The aim here is to find the pressure at which Nb4VSe8 (P6_3/mmc) has a mean nearest-neighbour distance of 2.5576 Å, to within 0.0040 Å. The runs were done with r2SCAN in the unnamed code. Calculations are available only at the following settings: 0, 2, 4 and 8 GPa.

A first calculation at 0 GPa yields 2.5648 Å.

The value so far is too high. Since pressure usually brings the atoms closer together, the next setting to try is 4 GPa, which gives 2.5320 Å.

Since the runs at 0 GPa and 4 GPa bracket the target, we tried 2 GPa, which lies between them, and obtained 2.5471 Å.

Neither 0 GPa nor 2 GPa gives a result within the tolerance, although these two neighbours enclose the target of 2.5576 Å. A straight line between their results reaches the target near 0.8 GPa. The best available setting is 0 GPa, which gives 2.5648 Å.